Using PBEsol in Quantum ESPRESSO 7.5, we looked for the biaxial strain in the (001) plane at which the maximum zone-centre phonon frequency without LO shift of Zr2SiGeS2 (P-4m2) equals 337.2 cm⁻¹ to within 2.0 cm⁻¹. The settings open to us are -1.6, -0.8, 0, +0.8 and +1.6 %, and no runs are possible in between.

The search begins at 0 %, where the value is 324.9 cm⁻¹. That is below the target. To see which way the value moves, we also ran at -1.6 % and obtained 348.2 cm⁻¹. A linear estimate based on the last two runs suggests about -0.84 %, so the next run is at -0.8 %, which comes out at 336.4 cm⁻¹. The result is within the tolerance, which completes the search after three runs.

Here is the full list of runs from this page, kept in the order we ran them.

\begin{tabular}{lr}
\hline
strain (\%) & max. phonon at Γ, no LO shift (cm⁻¹) \\
\hline
0 & 324.9 \\
-1.6 & 348.2 \\
-0.8 & 336.4 \\
\hline
\end{tabular}